Among 10 crystals of three elements, I searched for one with a Debye temperature within 10 K of 183 K, calculating the candidates one at a time with PBE in CP2K.

Below, each candidate is listed with its known mean atomic mass.

| candidate | mean atomic mass (u) |
|---|---|
| SiSn2Pb7 (R3m) | 172 |
| Pb2SeS (P4/mmm) | 131 |
| ScCuTe2 (R-3m) | 91 |
| Sr4TeSe3 (Pm-3m) | 89 |
| NaSbS2 (R-3m) | 52 |
| ZrHfN2 (P4/mmm) | 74 |
| SrAs2O6 (P-31m) | 37 |
| GePb2C (R3m) | 125 |
| NiPtRu2 (P4mm) | 114 |
| Al2CoCu (P4/mmm) | 44 |

I relied on a trend seen in earlier results for crystals of three elements: where the mean atomic mass is higher, the Debye temperature mostly falls.

My first calculation was for SrAs2O6. The result is 487 K. Too high, so I looked for a higher mean atomic mass and took GePb2C (125 u). The result is 181 K. I therefore take this crystal as the answer to the search, after two runs in total.